Goal: a minimum direct gap of 1.85 eV for ZnHgSeS (P3m1), within 0.04 eV, set by thickness of a film with (11-20) faces. All runs are PBEsol calculations in Quantum ESPRESSO. Only the following settings are available for runs: 4, 6.1, 8.1 and 10.1 Å.

At 10.1 Å, the result is 1.02 eV. The opening run at the end of the available range fell short of the target. With one side excluded, 6.1 Å is tried next. It gives 1.52 eV. Not far enough yet. A run further on, at 4 Å, gives 1.86 eV. This is close enough to 1.85 eV. The search is complete.